This search covers 12 crystals that contain carbon. The target density is 7.44 g/cm³, with a tolerance of 0.10 g/cm³. One candidate at a time is calculated with CHGNet 0.3.0, using the chgnet package.

The mean atomic mass of all candidates is already available. It is listed below.

| candidate | structure | mean atomic mass (u) |
|---|---|---|
| Ti4CN3 | Cmmm | 30.69 |
| FeCuC2O6 | R-3 | 23.94 |
| ZrNbCN | P4/mmm | 52.54 |
| NbSi6C7 | R3m | 24.68 |
| CaCoCO2 | P4/mmm | 28.60 |
| In4CN2O | I-42m | 64.41 |
| Ti4C3N | R-3m | 30.19 |
| Zr2Nb3C2N3 | R3m | 52.72 |
| Si2C | P3m1 | 22.73 |
| Ti3MoCN | Imm2 | 44.26 |
| NbC | WC type | 52.46 |
| Si4GeC3 | Cm | 27.63 |

Earlier results for crystals that contain carbon show a pattern. Those with a higher mean atomic mass mostly have a higher density. This guides our choice among them.

The first crystal tried is ZrNbCN. The result is 7.32 g/cm³. The value is too low. We therefore choose a crystal with a higher mean atomic mass. That crystal is Zr2Nb3C2N3, with 52.72 u. It gives 7.45 g/cm³. The value meets the target of 7.44 g/cm³. The search ends with this crystal.